Target: a band gap of 1.41 eV for La4ZnHgSe8 (I-4), within 0.01 eV, set by biaxial strain in the (001) plane. Runs use PBE in Quantum ESPRESSO. Runs can be performed at -2, -1, 0, +1 and +2 % and at no other setting.

The search begins at 0 %, giving 1.45 eV.
Since the result is too high and the direction is not yet known, a second run at +1 % follows, giving 1.47 eV.
A linear estimate from the last two runs puts the target near -2.0 %. The closest setting available is -2 %, which gives 1.35 eV.
With the target between the results at -2 % and 0 %, the next run at -1 % gives 1.41 eV.
The target 1.41 eV is met within the tolerance, which ends the search after four runs.

Below, the same runs appear in the order in which they were carried out.

```
strain (%),band gap (eV)
0,1.45
1,1.47
-2,1.35
-1,1.41
```